At which strain along [001] under uniaxial stress does the uniaxial stress of Cu2O (Pn-3m) reach -0.147 GPa, within 0.020 GPa? Calculations with rigid-ion Morse in LAMMPS 22 Jul 2025 are used to answer this question. Within this study, a crystal can be computed at -1.5, -0.75, +0.75 and +1.5 % only.

Starting at -0.75 % gives a value of 0.090 GPa. The value exceeds the target. Since one point alone gives no direction, a further run follows at +1.5 %, yielding -0.187 GPa. The results at -0.75 % and +1.5 % bracket the target. A run at +0.75 %, which lies between them, yields -0.093 GPa. The target of -0.147 GPa lies between the results for +0.75 % and +1.5 %, two settings that sit next to each other, and both fall outside the tolerance. The better of them is +1.5 %, with -0.187 GPa. Were a setting between them available, linear interpolation indicates it would lie near +1.18 %.